Using PBEsol in VASP 6.6.1, we calculate the density of 13 crystals of space group Pnma that contain arsenic one after another until one reaches 8.066 g/cm³ within 0.300 g/cm³. We list the known mean atomic mass of all candidates below.

| candidate | mean atomic mass (u) |
|---|---|
| LiMgAs | 35 |
| AuAsS | 101 |
| RuAs | 88 |
| Ta2As3 | 117 |
| WAsO5 | 48 |
| Ca3AsN | 42 |
| Mg3AsN | 32 |
| ZnAsS | 57 |
| FeAs | 65 |
| Co2As | 64 |
| CuAsS | 57 |
| Pb3AsN | 142 |
| MnAs | 65 |

In earlier results for crystals of space group Pnma that contain arsenic, the density is mostly higher where the mean atomic mass is higher. This guides which candidate we examine next.

We start with LiMgAs, whose density comes out at 3.005 g/cm³. To bring the value up, we select RuAs, whose mean atomic mass of 88 u is higher, and obtain 9.799 g/cm³. Being above the target, this points to a crystal with a lower mean atomic mass, and MnAs, at 65 u, yields 7.954 g/cm³. This crystal meets the requirement, and no further candidates need checking.